Among 13 crystals that contain cadmium, one is sought whose mean nearest-neighbour distance equals 2.713 Å within 0.020 Å. The candidates are calculated one after the other with PET-MAD-S 1.6 in UPET 0.3.1. The following table gives the mean atomic mass of all candidates, as known beforehand.

```
candidate,structure,mean atomic mass (u)
CaCd,CsCl type,76
Zn2Cd3O5,R-3m,55
Mg2Cd2Te3Se,Amm2,92
CdCuSi,P6_3/mmc,68
CdSnP2,R3m,73
MgCd4S5,I-4,63
CdPbS2,Pmmn,96
CdAu2SiTe4,I-42m,131
CdSnSe2,R-3m,97
Cd4Se3S,P-43m,90
YCdSn2,Amm2,110
Mg4CdHg5Te10,C2,124
MgZnCdHgTe4,Aem2,114
```

Among crystals that contain cadmium, a higher mean atomic mass has in earlier results mostly gone with a larger mean nearest-neighbour distance, and the search is guided accordingly.

For Cd4Se3S, the first candidate, the calculation gives 2.597 Å.

As the value falls short of the target, the next candidate should have a higher mean atomic mass. This is CdSnSe2, at 97 u, which gives 2.894 Å.

A straight line through the last two results puts the target at a mean atomic mass of about 93 u. Of the crystals left, Mg2Cd2Te3Se comes nearest, with 92 u. It gives 2.718 Å.

As this agrees with the target value of 2.713 Å within the tolerance, this crystal is the one sought.